### Finding the strain along [0001] under uniaxial stress that gives Si3Ge (P3m1) a set mean nearest-neighbour distance

We sought the strain along [0001] under uniaxial stress at which the mean nearest-neighbour distance of Si3Ge (P3m1) reached 2.4420 Å to within 0.0006 Å, using GFN1-xTB calculations in tblite 0.8.0. The search was limited to the settings for which runs were possible, namely -0.8, 0, +0.8 and +1.6 %.

Starting at 0 %, we obtained 2.4345 Å.

So far the value had been too low. As stretching a crystal usually moves its atoms apart, the search continued at +1.6 %, where the result was 2.4423 Å.

It was within the tolerance, so the search stopped there.